Take Ge5TeSe4 (C2/m). Which pressure gives it a lattice parameter a of 13.087 Å, to within 0.006 Å? We'll find out by running PBEsol in GPAW. Runs are possible at 0, 0.5, 1, 1.5 and 2 GPa. That's the full list.

We start at 0 GPa. That gives 13.178 Å.

Our value is too high. Because pressure usually shortens the lattice parameters, the next step is 1 GPa. It gives 13.114 Å.

Put a straight line through those two points. The target sits at roughly 1.42 GPa. We run 1.5 GPa, the nearest setting, and get 13.083 Å.

That is close enough to 13.087 Å. The search is done after three runs.